**Identifying one of the crystals of space group R-3m with a specified minimum direct gap**

This entry records a search among 12 crystals of space group R-3m for one with a minimum direct gap of 3.17 eV, to within 0.09 eV. Candidates are calculated one after another using LAK in VASP 6.6.1. The geometries were not relaxed in these calculations but taken from an earlier relaxation with PBE. The following table gives the known mean atomic mass of each candidate.

```
candidate,mean atomic mass (u)
SiGe,50.36
Y2Sc2Al3N7,31.91
KAsO2,36.50
KSbO2,48.21
Si3Ge3N8,29.59
HgPb3Se4,142.26
Mg6ZnO7,23.09
MgO2,18.77
CaGa2As2,65.87
K4ZnP2,40.53
ScInN2,46.95
Si3Ge,39.22
```

The choice is guided by a trend seen in earlier results for crystals of space group R-3m: where the mean atomic mass is higher, the minimum direct gap is mostly smaller.

First, K4ZnP2 was calculated, giving 1.44 eV. The value lies below the target. The next calculation was for MgO2, which has a lower mean atomic mass (18.77 u), and the result was 3.22 eV. The result matches the target of 3.17 eV, so this is the crystal that was looked for. The search took two runs.